The task is to pick from 11 crystals of space group Amm2 the one whose transverse speed of sound is 3.92 km/s, to within 0.08 km/s. Each candidate in turn is calculated with PET-OMAD-S, using UPET.

The table below shows the mean nearest-neighbour distance of each candidate, as found in earlier calculations.

\begin{tabular}{lr}
\hline
candidate & mean nearest-neighbour distance (Å) \\
\hline
Hf2Ru3MoSi3 & 2.507 \\
Ta3Nb2N5 & 2.206 \\
Al2In2SbAs3 & 2.543 \\
K5PS4Cl2 & 2.644 \\
TiSi3C4 & 1.906 \\
HfSi3C4 & 1.922 \\
ScZrGa2Ge2 & 2.777 \\
W2Si3Ge & 2.606 \\
Zn3Ag5 & 2.768 \\
Ti2Pd3MoGe3 & 2.527 \\
In3BSb2As2 & 2.452 \\
\hline
\end{tabular}

In crystals of space group Amm2, a larger mean nearest-neighbour distance tends to come with a lower transverse speed of sound. Earlier results show this, and it steers the next pick.

Starting with ScZrGa2Ge2, we obtain 2.66 km/s. The value is too low. Next comes In3BSb2As2, whose mean nearest-neighbour distance is smaller, at 2.452 Å. It gives 1.95 km/s. The rule of thumb failed for In3BSb2As2. Its result is further from the target, so mean nearest-neighbour distance is not the whole story. The search continues. Since the value is too low, the next candidate has a smaller mean nearest-neighbour distance. That is HfSi3C4, with 1.922 Å. Its result is 4.04 km/s. That is too high. So we take a crystal with a larger mean nearest-neighbour distance: Ta3Nb2N5, at 2.206 Å. It gives 3.98 km/s. That matches the target of 3.92 km/s. The search ends here.